The aim is to find the biaxial strain in the (010) plane at which TiO2 (Pbca) has an effective electron mass of 1.342 mₑ, to within 0.010 mₑ. Calculations were performed with PBEsol using VASP. Results exist for the settings -1.6, -0.8, 0, +0.8 and +1.6 % only. Intermediate settings were not computed.

At 0 %, the initial calculation yields 1.414 mₑ. This is above the target. Since one run does not show which direction to take, a second run is made at -1.6 %, giving 1.669 mₑ. From the last two points, a linear estimate puts the target at roughly +0.45 %. The nearest setting is +0.8 %, where the result is 1.342 mₑ. As the result falls within the tolerance, the search is complete.